13 crystals that contain cobalt are candidates. Target Fermi velocity: 3.115 ×10⁵ m/s, within 0.100 ×10⁵ m/s. Each is calculated in turn with AM05 in VASP 6.6.1. Geometries come from an earlier relaxation with PBE.

The candidates, with mean atomic mass as already known:

| candidate | structure | mean atomic mass (u) |
|---|---|---|
| CoPd | R-3m | 82.68 |
| Al2CoRh | P4/mmm | 53.95 |
| CoPd | C2/m | 82.68 |
| Al2CoNi | P4/mmm | 42.90 |
| Al2CoPt | P4/mmm | 76.99 |
| CoGe2 | CdI2 type | 68.06 |
| FeCo | CsCl type | 57.39 |
| CoNiPt2 | Pmmm | 126.95 |
| FeCo3 | P4/mmm | 58.16 |
| CoSi2 | fluorite | 38.37 |
| Fe2CoPd | P4/mmm | 69.26 |
| Co2Ru | CdI2 type | 72.98 |
| Ga2Co | P4/mmm | 66.13 |

The choice is guided by earlier results for crystals that contain cobalt: where the mean atomic mass is higher, the Fermi velocity is mostly lower.

1. CoPd (R-3m) first: 3.334 ×10⁵ m/s.
2. The result is too high, so CoNiPt2 follows, its mean atomic mass higher at 126.95 u. Result 3.062 ×10⁵ m/s.

This crystal meets the target of 3.115 ×10⁵ m/s within tolerance. Search ends.